# Finding the share of Ag replaced by Na that gives AlAg2BS4 (I-4) a chosen band gap

For AlAg2BS4 (I-4), we search for the share of Ag replaced by Na that brings the band gap to 3.696 eV, accepting any result within 0.080 eV. All runs use DSH in VASP 6.6.1. The structures were not relaxed with the method used for these calculations. They come from an earlier relaxation with PBEsol. Runs are available at 0, 25, 50, 75 and 100 % and at no other settings.

The search opens with a run at 50 %, which gives 4.120 eV. The value lies above the target. One point does not show the direction of change, so we try 75 % next and get 4.490 eV.

The linear estimate from the last two runs is about 21 %. The nearest setting we can use is 25 %, and it gives 3.869 eV. From the last two results, a linear estimate places the target at roughly 11 %. The run at 0 %, the nearest available setting, yields 3.666 eV. This is within the tolerance, so the search is complete.